### Finding the pressure at which Na2Cd3Te4 (P-43m) reaches a target mean nearest-neighbour distance

This search varies the pressure for Na2Cd3Te4 (P-43m) until its mean nearest-neighbour distance comes within 0.0020 Å of 2.9072 Å. Each run uses PET-OMat-S in UPET. Runs are possible only at 0, 0.5, 1 and 1.5 GPa.

The first try uses 1 GPa and yields 2.9179 Å. Because pressure usually brings the atoms closer together, a value that is too high calls for a step toward 1.5 GPa. That run yields 2.9066 Å. The value falls within the tolerance. No further run is needed.